At which pressure does the density of TiC (rock salt) reach 5.20 g/cm³, within 0.02 g/cm³? This was determined by PBE calculations in the unnamed plane-wave code. Calculations are available only at -2, -1, 0, 0.9, 1.8, 2.1, 4.2, 4.5, 9, 15, 18, 22.5, 30, 45 and 60 GPa.

The search begins at 0 GPa, where the result is 4.89 g/cm³. So far the value is too low. It is known that pressure raises the density. The search therefore continues with 9 GPa, and the result is 5.06 g/cm³.

Fitting a straight line to the two most recent points suggests about 16.41 GPa. The closest setting that can be used is 15 GPa, where the result is 5.16 g/cm³. According to a straight line through the last two values, the target should be met at roughly 17.40 GPa. The run at 18 GPa, the nearest setting available, gives 5.21 g/cm³. This result is close enough to the target, within the stated tolerance, and the search ends at this point.